In5As3P2 (Imm2): density controlled by biaxial strain in the (010) plane

Which biaxial strain in the (010) plane gives In5As3P2 (Imm2) a density of 5.20 g/cm³, to within 0.01 g/cm³? r2SCAN runs in GPAW 26.7.0 settle this. Runs are possible only at the following settings: -0.75, 0, +0.75 and +1.5 %.

The first run, at 0 %, gives 5.25 g/cm³. +0.75 % is chosen next, because the value is too high and stretching a crystal usually lowers its density. It gives 5.20 g/cm³. That is within the tolerance. The search stops here, after two runs.